The goal is a band gap of 2.158 eV, with a tolerance of 0.060 eV, among 10 crystals that contain selenium. We work through them one by one with PBEsol+D3 calculations in GPAW 26.7.0.

The table below lists the formation energy for every candidate, taken from earlier calculations.

| candidate | formation energy (eV/atom) |
|---|---|
| Ba4SeS3 (Pm-3m) | -2.147 |
| Ga4Se3S (P3m1) | -0.601 |
| Zn3Al3SbAs2Se3 (Cm) | -0.488 |
| Mg3Te2Se (I-4m2) | -0.927 |
| KAuSeO6 (P312) | -0.636 |
| GaAgSeS (I2_12_12_1) | -0.505 |
| GaInSe2 (R3m) | -0.513 |
| Ga2TeSe (P3m1) | -0.414 |
| In4Se3S (P3m1) | -0.522 |
| Al2TeSe (P3m1) | -0.443 |

For crystals that contain selenium, the formation energy and the band gap have mostly moved in opposite directions in earlier results: a higher formation energy, a smaller band gap. That tells us where to look next.

First we calculate Zn3Al3SbAs2Se3. The result is 0.981 eV. We're under the target, so the next candidate should have a lower formation energy. Mg3Te2Se has -0.927 eV/atom, and it comes out at 2.200 eV. That meets the target of 2.158 eV within the tolerance, so this crystal is the answer. The search took two runs.